**Searching crystals that contain gadolinium for a wanted transverse speed of sound**

Target: a transverse speed of sound of 2.76 km/s, within 0.05 km/s, among 9 crystals that contain gadolinium. Each candidate is calculated separately with SevenNet-l3i5 in SevenNet 0.13.0. From earlier calculations, the mean nearest-neighbour distance of each candidate is already known:

```
candidate           mean nearest-neighbour distance (Å)
GdP (rock salt)                                    2.86
Gd2LuScO6 (P2_1/c)                                 2.16
Gd8SeS3O8 (P-3m1)                                  2.43
GdAgPb (P6_3/mmc)                                  3.02
GdNbSe4 (C2/c)                                     2.59
GdAlGa2O6 (Cm)                                     1.89
GdGa2InO6 (Cm)                                     1.97
GdY5 (Amm2)                                        3.55
GdAs (rock salt)                                   2.95
```

Among crystals that contain gadolinium, a larger mean nearest-neighbour distance has mostly gone with a lower transverse speed of sound in earlier results, so the search uses that as a guide.

First candidate: GdP. Its transverse speed of sound comes out at 2.58 km/s. The result is below the target, so the next candidate should have a smaller mean nearest-neighbour distance. GdNbSe4 has 2.59 Å and comes out at 1.72 km/s. Against the rule of thumb, GdNbSe4 moved away from the target. Mean nearest-neighbour distance is a guide, not the whole story. Since the result is below the target, I moved to a smaller mean nearest-neighbour distance and took GdAlGa2O6 (1.89 Å), which gave 3.02 km/s. The last two results, joined by a straight line, point to a mean nearest-neighbour distance of about 2.03 Å. Among the candidates left, GdGa2InO6 is nearest, with 1.97 Å, and gives 2.73 km/s. This crystal fits the target of 2.76 km/s. The search ends here.